Which of these 10 crystals of space group P3m1 has a mean nearest-neighbour distance of 1.6651 Å, give or take 0.0200 Å? We work through them one by one with r2SCAN+D3(BJ) runs in the unnamed plane-wave code. The mean atomic mass of each candidate is already known:

| candidate | mean atomic mass (u) |
|---|---|
| Nb3VC2 | 58.95 |
| AlGaTe2 | 87.98 |
| AlAgTe2 | 97.51 |
| Cd4Te2SeS | 101.98 |
| Zn3Te2Se | 88.39 |
| Pd4SeS7 | 60.76 |
| BiTeI | 154.49 |
| PtSnS4 | 73.67 |
| SiGe3O8 | 31.16 |
| VW3Se2S6 | 79.40 |

Earlier work on crystals of space group P3m1 suggests a rule of thumb: where the mean atomic mass is higher, the mean nearest-neighbour distance is mostly larger too. We follow it here. Starting with Nb3VC2: 2.1404 Å. Since the value exceeds the target, the next candidate is SiGe3O8, whose mean atomic mass is lower at 31.16 u. Its result is 1.6639 Å. That matches 1.6651 Å within the tolerance, so this is our crystal.